Search for a target Debye temperature among crystals that contain sulfur

Question: which of the 14 crystals that contain sulfur has a Debye temperature of 118.0 K, within 10.0 K? I calculate the Debye temperature with SevenNet-0 in SevenNet 0.13.0, one candidate at a time.

From earlier calculations I already have the mean nearest-neighbour distance of each candidate:

```
candidate,structure,mean nearest-neighbour distance (Å)
Be3HgSe2S2,P3m1,2.1988
Cd5TeSe2S2,I-4m2,2.6481
TiCdSO2,P4/mmm,2.1933
Hg3TeSeS,P3m1,2.6786
In2SeS,Pmn2_1,2.6056
AlGaW2S8,Cm,2.3261
MgCd4HgSeS5,Cm,2.5508
HgS,zinc blende,2.6026
CoS,rock salt,2.3390
MgCdSeS,P3m1,2.5587
PbSnS2,P4/mmm,2.9605
Sn4TeSeS2,P2/m,2.9565
Mg3HgSe2S2,P3m1,2.5220
SnPb4Se3S2,R-3m,3.0292
```

Earlier results for crystals that contain sulfur show that those with a larger mean nearest-neighbour distance mostly have a lower Debye temperature. I use this to choose the next candidate.

1. I start with Be3HgSe2S2: 297.2 K.
2. Since the value is too high, I pick Cd5TeSe2S2, whose mean nearest-neighbour distance is larger at 2.6481 Å. Result: 169.8 K.
3. Too high, so next a crystal with a larger mean nearest-neighbour distance: Hg3TeSeS, at 2.6786 Å. It gives 114.5 K.

This is the crystal sought. Search finished after three runs.